This search looked for the biaxial strain in the (001) plane that brought the volume per atom of GeN2 (Pa-3) to 8.761 Å³, with a tolerance of 0.010 Å³, using PBEsol in the unnamed code. Only the settings 0, +0.5, +1 and +1.5 % were available for the runs.

A first calculation was made at 0 %. The result was 8.566 Å³.

The current value was too low, and stretching a crystal usually gives it more volume. Accordingly, +0.5 % was chosen as the next setting. Its run gave 8.631 Å³.

From the last two runs, a linear estimate placed the target near +1.50 %. The nearest available setting, +1.5 %, gave 8.763 Å³.

The target was reached at +1.5 %, with 8.763 Å³, after three runs.